### A target minimum optical phonon frequency among crystals of space group I-42m that contain phosphorus

Here are 9 crystals of space group I-42m that contain phosphorus. We want one whose minimum optical phonon frequency comes to 162.56 cm⁻¹, within 4.00 cm⁻¹. Candidates are calculated one after another with PBEsol in VASP. The following table shows the bulk modulus of each candidate. These values come from earlier calculations.

\begin{tabular}{lr}
\hline
candidate & bulk modulus (GPa) \\
\hline
Ga4Sb2AsP & 61 \\
Al3InP4 & 82 \\
Al4Sb2AsP & 64 \\
B4Sb2AsP & 126 \\
Al4As3P & 76 \\
Al4AsP3 & 83 \\
RbAg2PS4 & 46 \\
B4AsP3 & 162 \\
Ga4SbAs2P & 68 \\
\hline
\end{tabular}

For crystals of space group I-42m that contain phosphorus, the bulk modulus and the minimum optical phonon frequency tend to rise together. Earlier results show that a higher bulk modulus mostly means a higher minimum optical phonon frequency. The search follows that hint. The first candidate is Al4Sb2AsP. Its minimum optical phonon frequency comes out at 80.10 cm⁻¹. This is below the target. A candidate with a higher bulk modulus should help, and B4Sb2AsP has one, at 126 GPa. Its result is 162.29 cm⁻¹. That result is close enough to the target of 162.56 cm⁻¹. The search ends with this crystal.